Looking through crystals that contain germanium for a given volume per atom

Which of 12 crystals that contain germanium has a volume per atom of 11.827 Å³, within 0.400 Å³? We calculate the volume per atom for one candidate at a time with PET-MAD-S 1.6 in UPET. The table below lists the known mean atomic mass of each candidate.

```
candidate            mean atomic mass (u)
Ta2GeSnC2 (P3m1)                       96
WSiGeO6 (P2)                           42
TiSi2Ge3N8 (Pm)                        31
MgGeP2 (Pna2_1)                        40
Si3Ge4Sn (P3m1)                        62
Si3Ge3N8 (R3)                          30
WGe2O5 (C2/m)                          51
Mg2Ge2SeC2S (Fmm2)                     41
Si3Ge2PbC2 (Pmm2)                      58
ZnGeAs2 (R3m)                          72
MoGe2 (Pnma)                           80
CaGe3Se2S2 (P4/mmm)                    60
```

For crystals that contain germanium, earlier results suggest that the volume per atom is mostly larger where the mean atomic mass is higher. We let this guide the search.

Starting with WGe2O5, we get 15.157 Å³. The value is too high. TiSi2Ge3N8 has a lower mean atomic mass, namely 31 u, so it comes next, giving 11.895 Å³. Its value matches the target of 11.827 Å³ within the tolerance, so this is the crystal the search was meant to find.